Calculations with PBEsol in VASP are used to search 12 crystals of four elements for a density of 7.53 g/cm³, within 0.20 g/cm³. One candidate is calculated at a time.

The mean atomic masses of the candidates are known beforehand and are tabulated below.

| candidate | mean atomic mass (u) |
|---|---|
| Ba2LaRuO6 (P-1) | 61.06 |
| LaY2ScO6 (Cm) | 45.77 |
| ZrSiGe2O8 (Pm) | 32.71 |
| TiAlWC (P6_3mc) | 67.67 |
| LaAl2BiO6 (Imm2) | 49.78 |
| Sr2Zr3SnO9 (P4/mmm) | 47.44 |
| CoAgAu4Sn6 (P3m1) | 138.91 |
| K2ZrMoO6 (P4/mmm) | 36.14 |
| Y2Al3B3N8 (Pm) | 25.20 |
| Zr4NbCrN6 (P-3m1) | 49.49 |
| GaInBiAs (R3m) | 117.11 |
| LiAgSb2F12 (R-3m) | 36.64 |

For crystals of four elements, earlier results indicate that the density is mostly higher where the mean atomic mass is higher. This trend is used to select the next candidate.

Starting with TiAlWC, the calculation yields a density of 8.54 g/cm³.

Since the result exceeds the target, the next candidate should have a lower mean atomic mass. This is LaAl2BiO6 (49.78 u), which gives 7.66 g/cm³.

The search concludes with LaAl2BiO6, whose value of 7.66 g/cm³ is within tolerance of the target of 7.53 g/cm³.